Using Quantum ESPRESSO 7.5 with PBEsol, we calculate the effective electron mass of 11 crystals that contain potassium one at a time, until one reaches 2.2 mₑ within 0.1 mₑ. Below, each candidate is listed with its minimum direct gap from earlier calculations.

| candidate | structure | minimum direct gap (eV) |
|---|---|---|
| KTi2AlO6 | Amm2 | 3.2 |
| KLaZr2O6 | I-42m | 3.7 |
| K2HBrO | P2_1/m | 3.6 |
| KLaTi2O6 | Fm-3m | 1.8 |
| K2PtC2 | P-3m1 | 0.9 |
| KBa2BrO6 | Fm-3m | 1.5 |
| KAu3Se2 | P-3m1 | 1.4 |
| KMgP | P4/nmm | 1.8 |
| K3BrO | Pm-3m | 0.9 |
| KNaZrN2 | P-4m2 | 1.8 |
| KHf2AlO6 | Amm2 | 3.4 |

For crystals that contain potassium, earlier results mostly pair a larger minimum direct gap with a larger effective electron mass. Candidates are picked with this in mind.

For KLaTi2O6, the first candidate, the result is 0.5 mₑ.

Since the result falls short, the next pick has a larger minimum direct gap: KLaZr2O6 at 3.7 eV, yielding 3.2 mₑ.

A straight line through the last two results puts the target at a minimum direct gap of about 3.0 eV. Of the candidates left, KTi2AlO6 comes nearest with 3.2 eV, and it gives 2.2 mₑ.

This crystal is the one sought, so the search ends after three runs.